A search over biaxial strain in the (001) plane for a chosen mean nearest-neighbour distance of Ti4CoNi3Si4 (Pm)

The aim was to find the biaxial strain in the (001) plane at which the mean nearest-neighbour distance of Ti4CoNi3Si4 (Pm) reached 2.412 Å, within 0.002 Å. This was done with PBE calculations in VASP 6.6.1. Runs were possible at -2, -1, 0, +1 and +2 % and at no intermediate or further settings.

A first run was made at 0 % and gave 2.394 Å.

At this stage the result was too low. It is known that stretching a crystal usually moves its atoms apart, so the search moved to +1 %. There the value was 2.404 Å.

A linear estimate from the last two runs put the target at about +1.8 %, so the next run was made at the nearest available setting, +2 %. It gave 2.413 Å.

That value was close enough to 2.412 Å, and no further runs were made. In total the search took three runs.